### Locating a specified maximum lasting d-shell moment among crystals of space group P6_3/mmc

For 14 crystals of space group P6_3/mmc, the maximum lasting d-shell moment is calculated with PBEsol+DMFT in w2dynamics, candidate by candidate, until one reaches 2.85 μB within 0.10 μB. A prior relaxation with r2SCAN provided the crystal structures for these calculations. DMFT describes the paramagnet at 600 K. For each candidate, the maximum instantaneous d-shell moment is already known from earlier calculations:

| candidate | max. instantaneous moment of a d shell (μB) |
|---|---|
| BaNiS3 | 1.103 |
| LiNbS2 | 1.651 |
| Ti2Al | 1.680 |
| Ti2S | 1.616 |
| MoN | 1.668 |
| Co3Si | 1.434 |
| Ru3W | 1.547 |
| TaRu3 | 1.537 |
| TaPd3 | 0.772 |
| RuPbO3 | 2.021 |
| Ti3AlN2 | 1.536 |
| V2AlN | 1.839 |
| CrCoGe | 3.311 |
| CsVCl3 | 3.005 |

In crystals of space group P6_3/mmc, the maximum lasting d-shell moment is mostly larger when the maximum instantaneous d-shell moment is larger, as earlier results show. The search uses this trend to pick candidates. The search starts with V2AlN, which gives 0.20 μB. The result is too low, so the next candidate has a larger maximum instantaneous d-shell moment: CrCoGe, with 3.311 μB. It gives 2.93 μB. With this value inside the tolerance, the crystal is the one sought, and the workflow finishes after two runs.